The aim was to identify the biaxial strain in the (001) plane at which Al3InN4 (Pm) has a maximum zone-centre phonon frequency without LO shift of 732.3 cm⁻¹, within 2.0 cm⁻¹. To this end, PBEsol calculations were carried out with VASP 6.6.1. The available settings are restricted to 0, +1, +2 and +3 %.

A value of 769.9 cm⁻¹ resulted from the initial run at 0 %. The first run sat at the edge of the available settings and exceeded the target. The search therefore moved inward to +1 %, where the result was 756.6 cm⁻¹. The target is reached at about +2.8 % according to a straight line through the last two results. At +3 %, the closest available setting, 731.1 cm⁻¹ was found. The deviation from the target of 732.3 cm⁻¹ is smaller than the tolerance, and the search was stopped at this point.